I sought the biaxial strain in the (001) plane at which the mean nearest-neighbour distance of Zr3HfC2N2 (Cm) comes to 2.2560 Å with a tolerance of 0.0050 Å, running LDA calculations in Quantum ESPRESSO 7.5 at several settings. The available data are limited to the settings -4.5, -3, -1.5 and 0 %.

At 0 %, the starting point, the result is 2.2712 Å. The search has so far produced a value that is too high. As stretching a crystal usually moves its atoms apart, the setting to try next is −1.5 %. Its result is 2.2475 Å. Since the results for −1.5 % and 0 % enclose the target of 2.2560 Å and no setting lies between these two, the search cannot go further, although neither result is within the tolerance. A linear estimate puts the target at about −1.0 %. The best available setting is −1.5 %, with 2.2475 Å.